Searching films that contain nitrogen for a target electron affinity

We seek, among 10 films that contain nitrogen, a crystal whose electron affinity equals 5.0 eV to within 0.1 eV, calculating the electron affinity of each candidate in turn with Quantum ESPRESSO 7.5 using WC. The geometries entering these calculations stem from an earlier relaxation with PBE. The table below lists the band gap of each candidate, taken from earlier calculations.

```
candidate       crystal structure                    film  band gap (eV)
LiAgSi4N6(110)                  –  9 Å, Ag at the surface          1.885
LiSi2N3(110)                    –  9 Å, Li at the surface          3.596
GaN(110)              zinc blende                  11.3 Å          1.363
SrMg2N2(11-20)              P-3m1                   7.3 Å          0.687
NaLiSi4N6(110)                  –  9 Å, Na at the surface          3.108
InN(10-10)               wurtzite                  12.4 Å          0.208
Si3N4(0001)                P6_3/m                   7.3 Å          1.847
LiCuSi4N6(110)                  –  9 Å, Cu at the surface          2.570
ScAlN2(11-20)                P3m1                  10.0 Å          2.212
B2PN(11-20)                  P3m1                   8.7 Å          0.802
```

Since earlier results for films that contain nitrogen show that those with a larger band gap mostly have a smaller electron affinity, the band gap of each candidate offered a guide to where its electron affinity would lie.

The search starts with ScAlN2(11-20), for which the calculation gives 2.1 eV.

The value lies below the target, which points to a candidate whose band gap is smaller. For SrMg2N2(11-20), with 0.687 eV, the result is 2.7 eV.

Since the target is undershot, the next candidate is InN(10-10), whose band gap is smaller at 0.208 eV, and it returns 5.0 eV.

As this result meets the target within the tolerance, this crystal is the one being looked for, and the search was complete after three runs.